The lattice parameter a of CoAg (R-3m) depends on the pressure. We look for the setting that gives 2.6808 Å, within 0.0030 Å. Each run uses PBE in VASP. We can run the calculation only at 0, 3, 6, 9 and 12 GPa.

Run one uses 0 GPa and yields 2.7152 Å. Physics points the way here: pressure usually shortens the lattice parameters. With the value too high, we pick 6 GPa. The result is 2.6827 Å. This lies within the tolerance of the target, so the search ends.